## Protocol: selecting one of the crystals of space group P3m1 by its band gap

Which of 9 crystals of space group P3m1 has a band gap of 2.40 eV, within 0.10 eV? I calculate the band gap candidate by candidate with SCAN in VASP.

Earlier calculations give the following formation energy for the candidates.

| candidate | formation energy (eV/atom) |
|---|---|
| La2HSeSF | -2.6064 |
| Mg4Te3Se | -1.0860 |
| In2PN | -0.0205 |
| Cd4SeS3 | -0.7499 |
| Hf3Al2W3C4 | -0.4908 |
| Co2AgRh | 0.1674 |
| GaIn3N4 | -0.1697 |
| InNiAuSn | -0.2737 |
| Ca2PI | -1.6104 |

Earlier results for crystals of space group P3m1 show that those with a higher formation energy mostly have a smaller band gap. I use this to guide the choice of the next candidate. The first candidate is InNiAuSn, which gives 0.00 eV. Too low. The next candidate has a lower formation energy: La2HSeSF (-2.6064 eV/atom). The result is 2.34 eV. This is the crystal sought. The search is complete.